At which shear strain between [11-20] and [0001] does the minimum direct gap of Si7SnC8 (P3m1) reach 2.369 eV, within 0.020 eV? This is answered with GFN1-xTB calculations in tblite 0.8.0. Only the following settings can be run: 0, +2.25, +4.5 and +6.75 %.

The first run, at 0 %, gives 2.563 eV. First run: extreme setting, value too high. Only the settings on one side remain, so +4.5 % comes next. Result: 2.368 eV. With this, the target 2.369 eV is met within the tolerance. The search is complete. If the runs are interpolated, the value 2.369 eV is reached at roughly +4.48 %.